We look for an elastic constant C11 of 299 GPa, within 20 GPa, among 15 crystals that contain zirconium. Each candidate is calculated separately. The method is r2SCAN, the unnamed program. We already have the mean nearest-neighbour distance for all candidates from earlier calculations. They are listed below.

```
candidate  structure  mean nearest-neighbour distance (Å)
MgZr2IN3      P4/mmm                                2.297
ZrTaN2         P-6m2                                2.224
ZrHf2CN2       P-3m1                                2.289
ZrSn3S8         R-3m                                2.579
MgZr2N3Cl     P4/mmm                                2.213
ZrHf2NbN4      I-4m2                                2.230
ZrHfBe10      P6/mmm                                2.237
ZrWN            P3m1                                2.171
ZrHfSi2O8      I-4m2                                1.707
Zr2HfTiN4     P4/mmm                                2.251
ZrTaGe2         R-3m                                2.650
ZrTeO          P2_13                                2.398
Ca2ZrTiO6     P4/mmm                                2.124
ZrO2        P4_2/nmc                                2.074
ZrNbSi          P3m1                                2.572
```

Earlier results hold a useful hint for crystals that contain zirconium. Those with a larger mean nearest-neighbour distance tend to have a lower elastic constant C11. So the mean nearest-neighbour distance guides the search.

1. The first candidate is ZrO2. Its elastic constant C11 comes out as 376 GPa.
2. The value is above the target. Next comes MgZr2N3Cl, whose mean nearest-neighbour distance is larger at 2.213 Å. The result is 392 GPa.
3. The rule of thumb did not work for MgZr2N3Cl. Its result lies further from the target. The mean nearest-neighbour distance is only part of the story. We go on. To bring the value down toward the target, we pick a crystal with a larger mean nearest-neighbour distance, namely MgZr2IN3 with 2.297 Å. It yields 298 GPa.

It is within the tolerance, so the search ends with this crystal.